At which biaxial strain in the (001) plane does the density of TiRu3O8 (P2/m) equal 6.48 g/cm³, within 0.01 g/cm³? The question is answered by PBEsol calculations in the unnamed plane-wave code. The admissible settings for a run are limited to -3, -2, -1 and 0 %.

The initial run is made at 0 % and gives 6.41 g/cm³.

At this stage the result was too low. It is known that stretching a crystal usually lowers its density. Accordingly, the search moved to -1 %, where the calculated value was 6.44 g/cm³.

A straight line through the last two runs reaches the target at about -2.3 %. The nearest available setting, -2 %, gives 6.48 g/cm³.

As this is within the tolerance of the target value, no further runs were made. The search required three runs.